Among 11 crystals that contain lanthanum, the one with an elastic constant C12 of 120 GPa, within 4 GPa, was sought by calculating one candidate after another with PBE in the unnamed code.

The table below lists the volume per atom of each candidate, as known from earlier calculations.

<table>
<tr><th>candidate</th><th>structure</th><th>volume per atom (Å³)</th></tr>
<tr><td>LaTi2CuO6</td><td>P4/mmm</td><td>11.80</td></tr>
<tr><td>La2NiS4</td><td>I4/mmm</td><td>23.21</td></tr>
<tr><td>LaMgGa</td><td>P-62m</td><td>25.73</td></tr>
<tr><td>LaTi2AuO6</td><td>P4/mmm</td><td>12.02</td></tr>
<tr><td>LaAs</td><td>rock salt</td><td>29.71</td></tr>
<tr><td>La2Pb</td><td>P6_3/mmc</td><td>33.33</td></tr>
<tr><td>LaAl3O6</td><td>R3</td><td>10.33</td></tr>
<tr><td>LaC2</td><td>I4/mmm</td><td>17.11</td></tr>
<tr><td>La2FeBiO6</td><td>R-3</td><td>14.93</td></tr>
<tr><td>La3In</td><td>Cu3Au type</td><td>32.74</td></tr>
<tr><td>CaLaAl2O6</td><td>Fm-3m</td><td>10.85</td></tr>
</table>

Earlier results for crystals that contain lanthanum show that those with a larger volume per atom mostly have a lower elastic constant C12, and this guided the choice of candidates. Starting with La2NiS4, the calculation yields 75 GPa. Being too low, the result leads to LaTi2AuO6, a candidate with a smaller volume per atom of 12.02 Å³. Its calculation gives 100 GPa. As the result falls short of the target, CaLaAl2O6, with a smaller volume per atom of 10.85 Å³, is calculated next and gives 120 GPa. This is the crystal that was sought, and the search ends here.